Solution: choosing the share of In replaced by Al that gives Y2Sc3In3N8 (Pmm2) its wanted maximum zone-centre vibration frequency

For Y2Sc3In3N8 (Pmm2), find the share of In replaced by Al at which the maximum zone-centre vibration frequency comes to 613 cm⁻¹ within 10 cm⁻¹. Each run is a calculation with PBE in the unnamed code. The setting must be one of 0, 33.3, 66.7 and 100 %, as no other runs are possible.

Run one is made at 100 % and gives 706 cm⁻¹. At the outermost setting the value was already too high. The remaining settings therefore all lie on one side, and 66.7 % comes next, giving 682 cm⁻¹. Right direction, too short a step: 0 % is tried next and gives 583 cm⁻¹. Drawing a straight line through the last two results puts the target at about 20 %, so 33.3 % is run next and gives 639 cm⁻¹. As the target of 613 cm⁻¹ sits between the results of the neighbouring settings 0 % and 33.3 % and neither is within the tolerance, no setting fits. 33.3 % is the closer of the two, at 639 cm⁻¹. Drawing a straight line between the two results, the target would be met at about 18 %.